Selection of a crystal with a given Debye temperature from crystals with the antifluorite structure

Using VASP and LDA, the Debye temperature is calculated for candidates from a set of 13 crystals with the antifluorite structure, one at a time, until a value within 20 K of 990 K is found.

Known values of mean atomic mass for all candidates:

| candidate | mean atomic mass (u) |
|---|---|
| Mg2Sn | 55.8 |
| Li2Te | 47.2 |
| Mg2Pb | 85.3 |
| Cd2C | 78.9 |
| Rb2Te | 99.5 |
| Na2S | 26.0 |
| Li2O | 10.0 |
| Cd2Ge | 99.1 |
| K2Te | 68.6 |
| Zn2C | 47.6 |
| In2Cd | 114.0 |
| Na2Te | 57.9 |
| Na2Se | 41.7 |

For crystals with the antifluorite structure, earlier results indicate that mean atomic mass and Debye temperature mostly move in opposite directions: a higher mean atomic mass goes with a lower Debye temperature. This relation is used to select candidates.

Candidate 1: Na2Se. Calculated Debye temperature: 277 K. The value is too low. Li2O, with its lower mean atomic mass of 10.0 u, is calculated next and yields 1001 K. This crystal meets the criterion, which concludes the search.